### What biaxial strain in the (001) plane gives LiIn2CuTe4 (I-4) the minimum direct gap we want?

The aim is to find the biaxial strain in the (001) plane that gives LiIn2CuTe4 (I-4) a minimum direct gap of 1.41 eV, within 0.02 eV. This is worked out with a series of calculations using GLLB-SC in GPAW. Before these calculations, the structures had been relaxed with PBEsol. The choice is limited to the settings that can actually be calculated, namely 0, +1, +2 and +3 %.

The search opens at 0 %, with a result of 1.50 eV. The opening run sat at one end of the range of settings, and its value was too high. With only one direction left to explore, we move to +1 %, which produces 1.44 eV.

The result moved toward the target without reaching it. A run further on, at +2 %, gives 1.35 eV. No setting hits the target. The target of 1.41 eV lies between the results for +1 % and +2 %, two neighbouring settings, yet neither comes within the tolerance. The closest is +1 %, at 1.44 eV. A straight line between the two results would reach the target at about +1.3 %.